The question is which of 13 crystals of space group I-4m2 has a transverse speed of sound of 3.3 km/s, within 0.1 km/s. The transverse speed of sound is calculated with PET-OMAD-S in UPET, one candidate at a time. For reference, the table gives the mean nearest-neighbour distance of all candidates. The numbers are from earlier calculations.

| candidate | mean nearest-neighbour distance (Å) |
|---|---|
| MgZn2Se2S | 2.41 |
| HfTaNb2C4 | 2.23 |
| Ge2SnPb2C | 2.51 |
| Ga2InAs3 | 2.49 |
| Si5Ge | 2.36 |
| WMoC | 2.06 |
| ZrHfSi2O8 | 1.71 |
| SiGe9 | 2.44 |
| ZnBeTeSe | 2.36 |
| AlGa2Sb3 | 2.65 |
| YAl2In2N5 | 2.03 |
| BaMgAgGe2 | 2.80 |
| NbAl2Ru | 2.73 |

Among crystals of space group I-4m2, a larger mean nearest-neighbour distance usually goes with a lower transverse speed of sound. The search uses this to pick the next candidate.

The first candidate is Ga2InAs3. Its transverse speed of sound comes out as 2.4 km/s. The result is below the target. The next candidate should have a smaller mean nearest-neighbour distance. That is WMoC, at 2.06 Å, which gives 3.2 km/s. The search is complete after two runs. This crystal meets the target.